**Biaxial strain in the (11-20) plane and the electronic permittivity of BaTiO3 (R3m)**

Calculations with r2SCAN in the unnamed plane-wave code show at which biaxial strain in the (11-20) plane the electronic permittivity of BaTiO3 (R3m) comes to 5.240, within 0.020. The available settings are -1.6, -0.8, 0, +0.8 and +1.6 %. No others can be used.

The first run, at +0.8 %, gives 5.151. The result falls short of the target. We need a second point to find the direction. At 0 % we get 5.246. The result lies within the tolerance. No further runs are needed.